**How the share of Pt replaced by Rh changes the mean nearest-neighbour distance of Pt (fcc)**

In this example we search for a value of the share of Pt replaced by Rh. At that value, the mean nearest-neighbour distance of Pt (fcc) should be 2.795 Å, give or take 0.005 Å. We use PET-OMat-S in UPET for every run. Keep in mind that only a few settings are available. They are 0, 25, 50, 75 and 100 %.

First we try 50 %. We obtain 2.752 Å.

This value is too low. One run does not tell us which way to go. So we make a second run at 25 %, which gives 2.781 Å.

The result got closer to the target. It still has not reached it. We go on to 0 % and get 2.806 Å.

We are left with two neighbouring settings, 0 % and 25 %. Their results enclose the target, 2.795 Å. Still, neither is close enough. The best we have is 0 %, which gives 2.806 Å. A linear estimate puts the target at about 11 %.